# Strain along [100] under uniaxial stress and the minimum direct gap of Hf2GeSnO8 (Immm)

The aim is to find the strain along [100] under uniaxial stress at which the minimum direct gap of Hf2GeSnO8 (Immm) reaches 1.657 eV, within 0.010 eV. Calculations with LDA in GPAW are used to answer this. The calculations start from structures previously relaxed with PBEsol. Because the runs were restricted to -2.4, -1.2, 0, +1.2 and +2.4 %, intermediate settings are not considered here.

The first run, at 0 %, gives 1.717 eV. The value is too high. Since one run alone does not indicate the direction, a second calculation follows at +1.2 %, yielding 1.659 eV. Since the target of 1.657 eV is met within the tolerance, the search stops here.